### Locating a specified minimum direct gap among crystals of three elements

The search covers 12 crystals of three elements and stops at one whose minimum direct gap is 3.39 eV, within 0.10 eV. Calculations use WC in GPAW, one candidate per run. The crystal structures were relaxed beforehand with a different method, PBEsol. The table below gives the known mean atomic mass for every candidate.

```
candidate,mean atomic mass (u)
Cd2HgS3 (P3m1),86.93
Zn4S3O (Cm),46.71
HfGeO4 (I-4m2),52.52
AlGa5P6 (R3),46.79
TiGeO4 (Pmn2_1),30.75
AlInO3 (C2/m),37.96
MgAg6Cl8 (Fm-3m),63.67
Mg3ZnO4 (Pmmm),25.29
HfTiO4 (R-3m),48.39
Ag5BiS4 (Cmc2_1),87.66
KBiS2 (R-3m),78.05
GeSnO4 (Pmn2_1),42.56
```

Earlier results for crystals of three elements show that those with a higher mean atomic mass mostly have a smaller minimum direct gap. The search uses this to choose the next candidate.

For Zn4S3O, the first candidate, the result is 0.67 eV.

Too low. The next candidate, Mg3ZnO4, has a lower mean atomic mass of 25.29 u and gives 3.46 eV.

The value meets the target 3.39 eV within the tolerance, so this crystal is the result of the search.